Finding the pressure that gives TiSnPb2O6 (P4mm) a target lattice parameter a

We search for the pressure at which the lattice parameter a of TiSnPb2O6 (P4mm) reaches 3.989 Å within 0.004 Å, computing each run with PBEsol in GPAW 26.7.0. Runs are possible only at 0, 3, 6 and 12 GPa, and the search therefore stays within this set.

We start at 3 GPa and obtain 3.973 Å.

So far the value is too low. We know that pressure usually shortens the lattice parameters. The next run therefore uses 0 GPa and returns 3.990 Å.

This lies within the tolerance, and the search ends after two runs.